We want the lattice parameter a of In2Ge2O7 (C2/m) to be 6.576 Å, within 0.002 Å, and vary the pressure to get there. The calculations use PBEsol in GPAW. The available settings are 0, 1.5, 3 and 6 GPa. Runs at other values are not possible.

The first run, at 1.5 GPa, gives 6.611 Å. So far the result is too high. From physics we know that pressure usually shortens the lattice parameters. Following that, the next run is at 3 GPa, which gives 6.599 Å. From the last two results, a straight line meets the target at roughly 5.9 GPa. The run at 6 GPa, the closest available, gives 6.576 Å. This is within the tolerance, so the search stops here.